**A search among crystals of space group P3m1 that contain nitrogen for a chosen minimum optical phonon frequency**

Among 8 crystals of space group P3m1 that contain nitrogen, I wanted to find one with a minimum optical phonon frequency of 127.27 cm⁻¹, allowing 3.00 cm⁻¹. Rather than calculating all of them, I computed the minimum optical phonon frequency with PBE in VASP 6.6.1 for one candidate after another. From earlier calculations, the volume per atom of each candidate is already known. I list these values in the following table.

| candidate | volume per atom (Å³) |
|---|---|
| InBAsN | 15.313 |
| B2PN | 8.851 |
| TiCdSbN | 23.378 |
| ZnSnN2 | 14.095 |
| ZrCdSbN | 25.223 |
| HfCdSbN | 25.158 |
| Al3SbPN | 19.440 |
| ZnGeN2 | 11.987 |

To choose among the candidates, I rely on a trend seen in earlier results for crystals of space group P3m1 that contain nitrogen: where the volume per atom is larger, the minimum optical phonon frequency is mostly lower.

The first candidate is Al3SbPN, with a minimum optical phonon frequency of 56.48 cm⁻¹. This is too low, so I turned to a crystal with a smaller volume per atom: ZnSnN2, whose volume per atom is 14.095 Å³. It gives 91.98 cm⁻¹. Since the value falls short of the target, the next candidate should have a smaller volume per atom. I chose ZnGeN2 (11.987 Å³) and obtained 118.32 cm⁻¹. The result is below the target. Moving to a smaller volume per atom, I took B2PN, at 8.851 Å³, which gives 275.25 cm⁻¹. In all, I made four runs in this search. On the evidence of those runs and of the rule by which candidates were chosen, the crystal I was seeking should have a volume per atom between 8.851 Å³ and 11.987 Å³, but no candidate left untried lies in that interval. The closest value among my results was 118.32 cm⁻¹, obtained for ZnGeN2.